**Search for a given volume per atom among crystals of four elements**

To find which of 10 crystals of four elements came to a volume per atom of 15.43 Å³, within 0.30 Å³, candidates were calculated singly in UPET 0.3.1 with PET-OMAD-S.

The mean atomic mass was already known for each candidate and is listed below.

| candidate | structure | mean atomic mass (u) |
|---|---|---|
| Zn4HgTeSe4 | Imm2 | 90.6 |
| NbWCN | P-6m2 | 75.7 |
| TiTa2Nb2N5 | R3m | 66.6 |
| ScAl2GaN4 | P3m1 | 28.1 |
| La4SeSO4 | C2/m | 73.1 |
| ZrAlWC | P-6m2 | 78.5 |
| AlGa2In3N6 | Cm | 49.6 |
| MgVOs2C4 | P4mm | 63.0 |
| LuScIn2N4 | P2/m | 63.2 |
| Zr4Hf2C3N3 | C2/m | 66.7 |

In earlier results for crystals of four elements, those with a higher mean atomic mass tended to have a larger volume per atom. Candidates were chosen with this in mind. For the first candidate, NbWCN, the result was 12.10 Å³. Since the value fell short of the target, the next candidate was Zn4HgTeSe4, with a higher mean atomic mass of 90.6 u. Its result was 24.66 Å³. Taking a linear estimate through the two latest results, the target corresponded to a mean atomic mass of about 79.7 u. ZrAlWC came nearest with 78.5 u and gave 14.66 Å³. After three runs, the search ended without a match. The results so far and the rule that guided the search placed the mean atomic mass of the wanted crystal between 78.5 u and 90.6 u, but none of the untried candidates fell in that range. The closest result was that of ZrAlWC, at 14.66 Å³.